Finding the biaxial strain in the (100) plane that sets the band gap of Cs2Pb2Br3Cl3 (Cm)

This search finds the biaxial strain in the (100) plane for which the band gap of Cs2Pb2Br3Cl3 (Cm) equals 1.396 eV within 0.020 eV. Calculations: LDA, VASP. Calculations exist for -1.6, -0.8, 0, +0.8 and +1.6 % and for no other settings.

At 0 %, the first run gives 1.506 eV. The value is too high, but the direction is not yet known. A second run at −0.8 % gives 1.391 eV. The value is close enough. The search ends after two runs. For exactly 1.396 eV, interpolation gives about −0.765 %.